For Al2O3 (R-3c), we look for the thickness of a film with (0001) faces that gives an electron affinity of 1.75 eV within 0.01 eV, using PBE+D3(BJ) calculations in GPAW 26.7.0. Before these calculations, we relax the crystal structures with PBEsol. The setup permits runs at 6.5, 8.7, 10.8 and 13 Å. No intermediate or further settings enter the calculation.

The first run, at 13 Å, gives 1.67 eV. The first run uses the outermost setting and returns a value that is too low, so every remaining candidate lies on one side of it. The next run uses 10.8 Å and gives 1.70 eV.

The last step goes the right way but not far enough, so we continue to 8.7 Å. It gives 1.75 eV. The value falls within the tolerance. We stop the search.